Setting the ionisation energy of BiSb3Te4Se2 (single layer) by varying the biaxial strain in its plane

Our question concerns BiSb3Te4Se2 (single layer): which biaxial strain in its plane yields an ionisation energy of 5.189 eV within 0.005 eV? We proceed by running PBE calculations in GPAW 26.7.0. Calculations are available only at -0.5, 0, +0.5 and +1 %, so the answer has to be one of these settings.

At 0 %, the starting point, the result is 5.136 eV. This is too low, and a single run does not tell us which way to move, so a second run is made at +0.5 %. It gives 5.162 eV.

Fitting a straight line to the last two runs puts the target at about +1.02 %. We take +1 %, as close as we can get, and find 5.190 eV. The result is therefore acceptable and no further runs are needed.